Finding the pressure at which NbNO (I4_1md) reaches a set effective electron mass

The effective electron mass of NbNO (I4_1md) should reach 0.37 mₑ within 0.01 mₑ. The pressure is varied to find the point. Method: PBE, program: VASP. Calculations can be done for 0, 4, 8 and 16 GPa and for no other settings.

At 0 GPa, the first calculation gives 0.40 mₑ.

An extreme setting was used for the first run. The value it gave was too high. The search can only move one way from there. 8 GPa came next. It gave 0.35 mₑ.

By a straight line through the last two results, the target lies near 4.8 GPa. 4 GPa is the closest setting available. It yields 0.37 mₑ.

The value is within the tolerance. The target was 0.37 mₑ. Runs made: three runs.